# Search among crystals of space group R-3c for a specified density of states near the Fermi level

Which of 8 crystals of space group R-3c has a density of states near the Fermi level of 1.000 states/eV per atom within 0.030 states/eV per atom? To answer this, candidates were calculated one after another using PBEsol as implemented in Quantum ESPRESSO 7.5.

The mean nearest-neighbour distance of each candidate, as known from earlier calculations, is listed in the table below.

```
candidate  mean nearest-neighbour distance (Å)
K2Br3                                   3.1906
NaS3N                                   1.9119
TiBiO3                                  2.0851
Li2Br3                                  2.5808
Na2Br3                                  2.9266
Cu2Br3                                  2.5577
NaMoO3                                  2.0590
Fe2O3                                   1.8686
```

Among crystals of space group R-3c, a larger mean nearest-neighbour distance has in earlier results mostly gone with a higher density of states near the Fermi level. The selection of candidates was guided accordingly.

1. The calculation for NaS3N, the first candidate, gives 0.106 states/eV per atom.
2. The value lies below the target. The next candidate, K2Br3, has a larger mean nearest-neighbour distance of 3.1906 Å and yields 1.014 states/eV per atom.

This crystal meets the requirement, and no further candidates were examined.